The question here is at which pressure the maximum zone-centre phonon frequency without LO shift of TaS2 (P6_3/mmc) reaches 421 cm⁻¹, within 1 cm⁻¹. We answer it with optB88-vdW calculations in CP2K 2026.2. The available settings are limited to 0, 1.5, 3 and 6 GPa.

We start at 0 GPa and get 400 cm⁻¹. The value from the first run, made at one end of the range of settings, is too low. The remaining candidates all lie on one side of it. Taking 3 GPa next, we get 411 cm⁻¹.

A linear estimate from the last two runs points to about 5.7 GPa. The nearest setting we can use is 6 GPa, and it gives 421 cm⁻¹. That is within the tolerance, so the search ends here.

The following table gathers every run described so far, listed in the order they were made.

```
pressure (GPa)  max. phonon at Γ, no LO shift (cm⁻¹)
0                                                400
3                                                411
6                                                421
```